Exercise: matching an elastic constant C13 within a set of crystals that contain germanium

Among 10 crystals that contain germanium, we search for one with an elastic constant C13 of 89.3 GPa within 7.0 GPa, calculating each candidate separately with MACE-MPA-0 in MACE 0.3.16. For each candidate, the formation energy from earlier calculations is listed here.

| candidate | structure | formation energy (eV/atom) |
|---|---|---|
| CoIrGe | P6_3/mmc | −0.10 |
| In2CuGeO6 | P-6m2 | −1.39 |
| YTaGe2O8 | I-4m2 | −2.52 |
| Ti3Ni3Si2Ge | P-62m | −0.74 |
| Si4Ge4PbC | R3m | 0.37 |
| Ni3Si2Ge | Pmm2 | −0.35 |
| SrGe2 | I4/mmm | −0.20 |
| ZrCoSi2Ge2 | R3m | −0.34 |
| NbGaGeC | P3m1 | 0.22 |
| Ti3Co3SiGe2 | P-62m | −0.68 |

Since earlier results for crystals that contain germanium show that a higher formation energy mostly comes with a lower elastic constant C13, the formation energy serves as a guide.

For Ti3Ni3Si2Ge, the first candidate, the result is 131.8 GPa. To bring the value down, ZrCoSi2Ge2 is calculated (formation energy −0.34 eV/atom, higher): 85.3 GPa. Since this crystal meets the target, the search is complete after two runs.